# Search of crystals that contain scandium for a wanted density of states near the Fermi level

Which of these 10 crystals that contain scandium has a density of states near the Fermi level of 0.212 states/eV per atom, give or take 0.030 states/eV per atom? One candidate at a time, PBE calculations in GPAW answer that. Earlier calculations give the volume per atom of every candidate, listed below.

| candidate | volume per atom (Å³) |
|---|---|
| Sc4CN3 (Pm-3m) | 11.76 |
| ScBP2 (C2/m) | 14.76 |
| CuScO2 (P4/mmm) | 10.73 |
| Mg3Sc (Cu3Au type) | 22.94 |
| KScNb2O6 (P4/mmm) | 12.75 |
| ScCrB4 (Pmmm) | 8.71 |
| Sc2Ge2B (I4/mmm) | 18.99 |
| ScIr2 (cubic Laves) | 16.85 |
| MgSc (CsCl type) | 23.25 |
| Li2ScTaCo4 (R-3m) | 12.86 |

To pick the next candidate, it helps that earlier results for crystals that contain scandium show the density of states near the Fermi level mostly rising with the volume per atom: a larger volume per atom tends to mean a higher density of states near the Fermi level.

A first run on Sc2Ge2B yields 0.580 states/eV per atom. With the last result too high, Li2ScTaCo4 follows (volume per atom 12.86 Å³, which is smaller), and it gives 0.769 states/eV per atom. Against expectation, Li2ScTaCo4 lands further from the target, which shows that volume per atom isn't the only factor. With the last result too high, CuScO2 follows (volume per atom 10.73 Å³, which is smaller), and it gives 0.311 states/eV per atom. To bring the value down, ScCrB4 is next, as its volume per atom is smaller (8.71 Å³). The result is 0.230 states/eV per atom. It falls within the tolerance, so the crystal has been found.